The question was which of these 9 crystals of space group P-6m2 that contain nitrogen reaches an effective hole mass of 0.12 mₑ, give or take 0.01 mₑ. I worked through them one by one with LDA in CP2K 2026.2. I already had the band gap of every candidate from previous calculations, listed below.

\begin{tabular}{lr}
\hline
candidate & band gap (eV) \\
\hline
B6PN5 & 0.552 \\
GaB3P2N2 & 0.572 \\
ScAlN2 & 1.615 \\
B4AsN3 & 0.368 \\
Al6PN5 & 1.391 \\
YAlN2 & 0.577 \\
Ga2B2AsN3 & 0.641 \\
B4PN3 & 0.345 \\
AlB3P2N2 & 0.556 \\
\hline
\end{tabular}

Earlier results for crystals of space group P-6m2 that contain nitrogen show that those with a larger band gap mostly have a larger effective hole mass, so I used that to guide my choice.

The first crystal I calculated was Ga2B2AsN3, which gave 0.17 mₑ. Too high. Next I took GaB3P2N2, whose band gap is smaller (0.572 eV), and got 0.18 mₑ. This didn't follow the rule: GaB3P2N2 took me further from the target. Evidently band gap doesn't decide everything, so I continued. To bring the value down, B6PN5 with a smaller band gap (0.552 eV) is calculated next: 0.12 mₑ. So this one fits, and I did not need to look further.